In this search, the setting that changes is the biaxial strain in its plane, and the goal is a minimum direct gap of 0.523 eV for GeSb2S4 (single layer), within 0.006 eV. All runs use r2SCAN in GPAW. The atomic positions and cell shapes come from an earlier relaxation with PBEsol, a different method from the one used for the values themselves. It helps to keep in mind that the calculations cover just -1, -0.5, 0, +0.5 and +1 %, and nothing beyond these settings.

A first calculation at -0.5 % yields 0.542 eV. That is too high, and a single run does not show which way to move, so a second run is made at 0 %. It gives 0.520 eV.

The value now falls within the accepted range around the target, so the search is complete after two runs. An interpolation between the runs suggests that the value would be exactly 0.523 eV at about -0.068 %.